The aim is to find the pressure for which Si3P4 (P6_3/m) has a lattice parameter c of 3.7215 Å, to within 0.0030 Å. Calculations with optB88-vdW, carried out in SIESTA 5.4.2, serve this purpose. For this purpose, computations are limited to the values 0, 1, 2, 3 and 4 GPa.

An initial calculation at 2 GPa yields 3.6917 Å.
It is known that pressure usually shortens the lattice parameters. As the value at this stage is too low, the search proceeds to 1 GPa, which gives 3.7064 Å.
A straight line fitted to the last two values meets the target at approximately 0.0 GPa. The run at 0 GPa, the setting closest to this estimate, returns 3.7219 Å.
This value lies within the tolerance, and the search concludes.

The complete set of runs is given in the table below, in chronological order.

```
pressure (GPa)   c (Å)
2               3.6917
1               3.7064
0               3.7219
```